Calculations with MACE-MPA-0, carried out in MACE 0.3.16, are used to find the strain along [001] under uniaxial stress that brings the mean nearest-neighbour distance of InAg3 (Cu3Au type) to 2.9633 Å, within 0.0020 Å. Of all possible settings, only 0, +1, +2 and +3 % are covered by calculations.

Starting at 0 % yields 2.9948 Å. Too high a value at the very first setting, which lies at one end of the range, leaves settings on one side only. Of these, +1 % is tried next and gives 2.9823 Å.

The direction was right but the step too small. At +3 %, further on, the result is 2.9590 Å. With the target bracketed by +1 % and +3 %, a run at +2 % follows and yields 2.9703 Å. Settings +2 % and +3 % sit next to each other, and their results enclose 2.9633 Å without either falling within the tolerance. Closest is +3 %, giving 2.9590 Å. A linear estimate puts the target at about +2.6 %.